## Adjusting share of O replaced by S to reach a target density for CdAl2O4 (spinel)

r2SCAN calculations in VASP are used to find the share of O replaced by S at which CdAl2O4 (spinel) has a density of 3.73 g/cm³, to within 0.07 g/cm³. Runs are limited to 0, 25, 50, 87.5 and 100 %.

First run at 25 %: 4.73 g/cm³. This is too high, but one point gives no direction. Trying 0 %, which gives 5.19 g/cm³.

Drawing a straight line through the last two results gives about 79 %. 87.5 % is the nearest setting and yields 3.75 g/cm³. That is near enough to 3.73 g/cm³, so the search ends after three runs.